# Finding the pressure that gives TaNbTe5 (Pm) a target density

For TaNbTe5 (Pm), find the pressure that gives a density of 7.36 g/cm³, to within 0.07 g/cm³. You compute each setting with PBE in VASP. You can run the calculation only at 0, 2, 4, 6 and 8 GPa.

You start at 0 GPa and obtain 5.98 g/cm³. The current value is too low. From physics we know that pressure raises the density, so 2 GPa is the sensible next choice. It yields 6.24 g/cm³. The last step went the right way but not far enough, so the next run goes further, to 4 GPa. It gives 6.53 g/cm³. The last two runs, joined by a straight line, suggest about 9.7 GPa. The closest available choice is 8 GPa, and it yields 7.32 g/cm³. That meets the target within the tolerance. The search ends here, after four runs.